This entry records a search for the biaxial strain in the (100) plane at which HfSeS (P2/m) attains a volume per atom of 22.327 Å³ to within 0.100 Å³, using PBE+D3(BJ) in VASP 6.6.1. For this question the available runs cover -3, -1.5, 0, +1.5 and +3 % only.

The search begins at 0 %, where the result is 22.942 Å³. The value so far is too high, and since stretching a crystal usually gives it more volume, the next setting to try is -3 %, which gives 21.808 Å³. A linear estimate from the last two results puts the target near -1.6 %, so the next run is at -1.5 %, the closest setting available, and gives 22.379 Å³. The result lies within the allowed deviation from the target, so the search ends after three runs.